The lattice parameter a of CaHfO3 (cubic perovskite) is to reach 4.0405 Å within 0.0040 Å. The pressure needed is found by calculations with PBEsol in VASP. Of all settings, only 0, 3, 6, 9 and 12 GPa can be used for runs.

Starting at 12 GPa, the result is 3.9828 Å. The result is too low, and pressure usually shortens the lattice parameters. The search therefore continues with 6 GPa, giving 4.0198 Å. By a straight line through the last two runs, the target lies at about 2.6 GPa. Run at 3 GPa, the nearest available: 4.0402 Å. That matches 4.0405 Å within tolerance, and the search stops here, after three runs.